Searching among crystals of space group P3m1 that contain phosphorus for a given effective hole mass

Which of 14 crystals of space group P3m1 that contain phosphorus has an effective hole mass of 0.236 mₑ, within 0.010 mₑ? To find out, the effective hole mass is calculated with PBE in VASP 6.6.1 for one candidate at a time. As a starting point, the minimum direct gap of each candidate is taken from earlier calculations and shown in the table.

```
candidate   minimum direct gap (eV)
AlBPN                          1.30
Al6As5P                        1.65
InB2PN2                        0.30
Al2Ga3InP6                     1.12
CsAu3PCl                       0.78
YGaP2                          0.98
Al2InP3                        1.75
AlBP2                          1.21
ScInPN                         0.99
AlGaIn2P4                      0.68
K2Pb2SbP                       0.31
Al6Sb2As3P                     0.36
Ga6As5P                        0.33
Al3In3As5P                     0.49
```

Earlier results for crystals of space group P3m1 that contain phosphorus show that those with a larger minimum direct gap mostly have a larger effective hole mass. This trend guides the choice of candidates.

Calculated first, ScInPN has an effective hole mass of 0.325 mₑ.

Above the target as it is, this result calls for a crystal with a smaller minimum direct gap. The choice falls on CsAu3PCl, with 0.78 eV, which gives 0.327 mₑ.

The step to CsAu3PCl did not bring the value closer to the target, despite the rule of thumb. Evidently the minimum direct gap is not the only factor, and the search proceeds. With the last value too high, Al3In3As5P is taken next, as its minimum direct gap (0.49 eV) is smaller. The calculation yields 0.134 mₑ.

The linear estimate from the last two results is a minimum direct gap of about 0.64 eV. Closest to this among those left is AlGaIn2P4 at 0.68 eV, giving 0.230 mₑ.

This crystal is the one sought, and the search ends after four runs.